## Screening of crystals of space group R3 for a target minimum direct gap

The task is to identify which of 12 crystals of space group R3 has a minimum direct gap of 3.6 eV within 0.1 eV. Candidates are calculated one after another with HSE06@PBE, using GPAW. The structures used here were obtained from a previous relaxation with PBEsol.

The following table gives the known mean atomic mass of each candidate.

\begin{tabular}{lr}
\hline
candidate & mean atomic mass (u) \\
\hline
Zn6TeSeS4 & 61 \\
Al2SiSnO6 & 30 \\
AlGa5P6 & 47 \\
Li2NbAsO6 & 28 \\
Si5SnC6 & 28 \\
Zn5CdO6 & 45 \\
Li2NbPO6 & 23 \\
LiPb2BiO6 & 73 \\
Na2HfMoO6 & 42 \\
Li2NbSbO6 & 32 \\
Li7BiO6 & 25 \\
Al3InO6 & 29 \\
\hline
\end{tabular}

The choice of the next candidate was guided by earlier results for crystals of space group R3, according to which the minimum direct gap mostly falls as the mean atomic mass rises.

1. The calculation for Li7BiO6, chosen as the first candidate, gives 3.8 eV.
2. With the result above the target, Li2NbAsO6 is selected next for its higher mean atomic mass of 28 u. This yields 4.9 eV.
3. The result for Li2NbAsO6 moved away from the target, contrary to the rule of thumb, so the mean atomic mass alone does not determine the outcome. The search is continued. Since the value is too high, the search moves to a higher mean atomic mass. For Na2HfMoO6, with 42 u, 3.6 eV is obtained.

As this value lies within the tolerance of the target, the search among the crystals was concluded with this candidate.